### The biaxial strain in the (111) plane at which Rb2MnF6 (Fm-3m) reaches a set strain normal to the plane

Runs with PBEsol in GPAW are used to find the biaxial strain in the (111) plane at which Rb2MnF6 (Fm-3m) reaches a strain normal to the plane of 0.6 %. A deviation of up to 0.1 % is accepted. Calculations are available only at -1.6, -0.8, +0.8 and +1.6 %.

A first calculation at +1.6 % yields -1.3 %.

A result that is too low calls for a change of setting. The change is chosen because a crystal that is stretched in a plane usually gets thinner across it. -0.8 % is taken next. It yields 0.6 %.

This is within the tolerance. The search ends here.